Calculations with SevenNet-l3i5 in SevenNet are used to find which of 11 crystals that contain magnesium reaches an elastic constant C11 of 344 GPa, within 8 GPa. We go through the candidates one by one.

We start from values found in earlier calculations. The following table gives the formation energy for each candidate.

| candidate | formation energy (eV/atom) |
|---|---|
| MgAg (CsCl type) | -0.24 |
| MgBePb2As4 (I-4) | -0.09 |
| MgPd (CsCl type) | -0.73 |
| Li4Mg2SnPb (R-3m) | -0.29 |
| MgCd2SeS2 (P3m1) | -0.87 |
| MgCuGeSnO6 (R3) | -1.58 |
| Mg2GeSnSe6 (R3) | -0.55 |
| MgPbSb4O12 (P-31m) | -1.57 |
| MgTiO3 (cubic perovskite) | -2.51 |
| Mg2Al5 (I4/mmm) | 0.01 |
| Mg2Zn5SeS6 (R3m) | -0.95 |

A trend from earlier results guides the choice. Among crystals that contain magnesium, those whose formation energy is higher mostly have an elastic constant C11 that is lower. The search opens with Mg2Zn5SeS6, whose elastic constant C11 turns out to be 102 GPa. We are below the target, so the next crystal should have a lower formation energy. MgTiO3 fits, with -2.51 eV/atom, and gives 341 GPa. The result lies within the tolerance, so we have found the crystal we wanted after two runs.